### Locating a prescribed mean nearest-neighbour distance within crystals of space group Pmmm

This search runs through 13 crystals of space group Pmmm one at a time, calculating the mean nearest-neighbour distance with r2SCAN in VASP, until one gives 2.724 Å within 0.030 Å. For each candidate, the mean atomic mass is known in advance. The table lists it.

```
candidate   mean atomic mass (u)
ZrHf3AsC3                   92.2
Co2PdRuSi8                  45.8
W2MoTeO12                   49.0
Zr2SiGeO8                   34.3
Pb4Te3Se                   161.3
HfTiO4                      48.4
Zr2HfSiO8                   43.1
Ta2Ni5Pd5                   99.0
Ta3NbRu4                   130.0
SnSiO4                      35.1
ZrTi2TaSi4                  60.0
VPdPt                      117.5
HfTi2TaO8                   48.6
```

Previous results on crystals of space group Pmmm indicate that the mean nearest-neighbour distance is mostly larger when the mean atomic mass is higher. This trend directs the search. First, Co2PdRuSi8 is calculated. Result: 2.321 Å. The value is too low. The candidate ZrHf3AsC3 has a higher mean atomic mass, 92.2 u, and its result is 2.353 Å. The result falls short of the target. Next comes Ta3NbRu4, whose mean atomic mass is higher at 130.0 u. Result: 2.712 Å. With this result inside the tolerance, the crystal is identified and the search is complete after three runs.